### Search over biaxial strain in the (001) plane for a target strain normal to the plane in GeO2 (Pbcn)

The question here is at which biaxial strain in the (001) plane the strain normal to the plane of GeO2 (Pbcn) reaches 1.111 %, within 0.100 %. We answer it with calculations using PBEsol in SIESTA 5.4.2. Calculations are available only at the following settings: -1.5, -0.75, +0.75 and +1.5 %.

Starting at +0.75 %, we obtain -0.527 %.

We know that a crystal that is stretched in a plane usually gets thinner across it. With the value too low, the next run uses -0.75 % and gives 0.537 %.

From a linear estimate based on the last two runs, the target should lie at about -1.56 %. Running at -1.5 %, the closest available setting, gives 1.091 %.

Since this is within the tolerance, the search is complete.